Search of crystals that contain silicon for a wanted shear modulus

Which of these 14 crystals that contain silicon has a shear modulus of 27.69 GPa, give or take 4.00 GPa? One candidate at a time, HSE06 calculations in VASP answer that.

Earlier calculations give the formation energy of every candidate, listed below.

| candidate | structure | formation energy (eV/atom) |
|---|---|---|
| TaIrSi | half-Heusler | -0.935 |
| CdSiP2 | I-42d | -0.266 |
| Nb4Co4SiGe3 | P-43m | -0.481 |
| Cd2SiGeP4 | I-4 | -0.210 |
| ZrSiSe4 | I4_1/amd | -0.886 |
| Ga2CdSiAs4 | I-42m | -0.330 |
| Ga2SiSe | I-42d | -0.307 |
| Mg2SiSnAs4 | I-4 | -0.406 |
| Nb2Co2SiGe | P-4m2 | -0.501 |
| ZrSiS4 | I4_1/amd | -1.126 |
| CdSiSb2 | I-42d | 0.005 |
| Ga2SiS | I-42d | -0.316 |
| Cd2Si2SbAs3 | C2 | -0.141 |
| Ca2SiGeO6 | Fm-3m | -2.627 |

The choice is guided by a trend seen in earlier results for crystals that contain silicon: a higher formation energy mostly goes with a lower shear modulus. For Nb4Co4SiGe3, the first candidate, the calculation gives 117.67 GPa. With the last result too high, CdSiSb2 follows (formation energy 0.005 eV/atom, which is higher), and it gives 27.35 GPa. So CdSiSb2 does it, giving 27.35 GPa, after two runs.